Target: electronic permittivity of PbTiO3 (P4mm) equal to 6.163 ± 0.005, varying the biaxial strain in the (001) plane. Method: PBE, run in VASP 6.6.1. Calculations are available only at the following settings: -1, -0.5, 0, +0.5 and +1 %.

A first calculation at 0 % returns 6.149.

Too low. With one point the direction is undetermined, so the next run is at +0.5 %: 6.175. Between the neighbouring settings 0 % and +0.5 % the result passes 6.163, yet both results lie outside the tolerance. The best available setting is +0.5 %, giving 6.175. A linear estimate puts the target at roughly +0.27 %.